Among 9 crystals of space group P4/mmm that contain tellurium, the search is for a crystal with a volume per atom of 33.51 Å³, within 0.40 Å³, and the candidates are taken one by one and calculated with AM05 using SIESTA.

The mean atomic mass of each candidate is already known and is listed in the table below.

| candidate | mean atomic mass (u) |
|---|---|
| SnPb3Te4 | 156.34 |
| Ga2TeS | 74.78 |
| NaSc2HgTe4 | 102.99 |
| NaSc2CuTe4 | 85.86 |
| NaLiSc2Te4 | 78.78 |
| Pb2TeS | 143.51 |
| NaSc2AgTe4 | 91.40 |
| In2TeS | 97.32 |
| Al2TeS | 53.41 |

The choice of candidates is guided by earlier results for crystals of space group P4/mmm that contain tellurium, in which the volume per atom is mostly larger where the mean atomic mass is higher. The first crystal calculated is NaSc2CuTe4, which gives 25.10 Å³. Because the value is below the target, Pb2TeS is tried next, since its mean atomic mass of 143.51 u is higher. It returns 30.43 Å³. The result is too low, so a candidate with a higher mean atomic mass is needed, and SnPb3Te4, at 156.34 u, gives 33.56 Å³. It follows that this is the crystal being looked for, found after three runs.